TaW6Mo (P2/m): the biaxial strain in the (001) plane required for a given volume per atom

Calculations with PBEsol in VASP 6.6.1 were used to find the biaxial strain in the (001) plane at which TaW6Mo (P2/m) has a volume per atom of 16.034 Å³, within 0.040 Å³. The answer has to be looked for among -2, -1, 0, +1 and +2 %, since runs are possible at these settings only.

A value of 15.866 Å³ was obtained from the first run, at 0 %. So far the value is too low. The next setting, +1 %, was picked on the side indicated by the fact that stretching a crystal usually gives it more volume, and it gave 16.050 Å³. The target of 16.034 Å³ is met within the tolerance, so no further runs were needed.